We want to find the biaxial strain in the (001) plane at which the volume per atom of FeNi2Ge (P4/mmm) comes to 10.93 Å³, to within 0.02 Å³, using PBEsol calculations in the unnamed plane-wave code. We can run the calculation at -2, -1, 0, +1 and +2 %, but not at settings between these values.

The search begins at 0 %, with a result of 11.17 Å³. Our current value was too high. Physics helps here: stretching a crystal usually gives it more volume. That fixes the side of the next setting, -1 %, and the run there gave 11.06 Å³. Drawing a straight line through the last two results puts the target at roughly -2.2 %. The next run was therefore at -2 %, the nearest available setting, and gives 10.94 Å³. This lies close enough to the target value of 10.93 Å³, so no further runs are needed.

The runs described so far are summarised below, in the order in which we made them.

```
strain (%)  volume per atom (Å³)
0                          11.17
-1                         11.06
-2                         10.94
```